# A search over strain along [110] under uniaxial stress for a target uniaxial stress of Pt2Si (I4/mmm)

Using rMS-RPBEl in VASP, we look for the strain along [110] under uniaxial stress at which the uniaxial stress of Pt2Si (I4/mmm) comes to -4.0 GPa, with a tolerance of 0.7 GPa. Only the settings -2, -1, +1 and +2 % are open to us for calculations.

We begin with a run at -2 %, which gives -7.8 GPa. The current value is too low, and more stretching needs more tensile stress. The next setting is therefore +1 %. It returns 3.4 GPa. The last two runs suggest, by a straight line, that the target lies at about -1.0 %. We therefore run at -1 %, the closest available choice, and get -3.8 GPa. This lies within the tolerance of the target, so the search ends after three runs.